Minimum direct gap among crystals that contain sulfur

In this part we want to find which of 9 crystals that contain sulfur has a minimum direct gap of 3.34 eV, within 0.10 eV. The minimum direct gap is calculated for one candidate at a time with PBE0@PBE in GPAW 26.7.0. We did not relax the structures in this step. They had already been relaxed with PBE. The known mean atomic mass values of the candidates are these:

```
candidate  structure  mean atomic mass (u)
MgHg3S4         Amm2                 94.29
Mg2C2S3O3         C2                 21.68
HfSnS4        I4_1/a                 70.91
NaTaS3           R3c                 60.02
MgPbSeS          R3m                 85.63
Ge5Te3SeS         Cm                 85.70
CsLuS2          R-3m                 93.00
CaHfSO2       P4/mmm                 56.53
AlGaAg2S4        I-4                 55.09
```

Our choice was guided by earlier results for crystals that contain sulfur, where those with a higher mean atomic mass mostly have a smaller minimum direct gap. For MgPbSeS, our first candidate, we get a minimum direct gap of 2.22 eV. The result is too low. HfSnS4, with a mean atomic mass of 70.91 u, is a candidate with a lower mean atomic mass, and it gives 1.97 eV. This goes against the rule of thumb: HfSnS4 takes us further from the target. Clearly the mean atomic mass does not decide everything, so we continued. We are below the target and move to AlGaAg2S4, whose mean atomic mass of 55.09 u is lower. This gives 3.27 eV. That is close enough, so this is the one.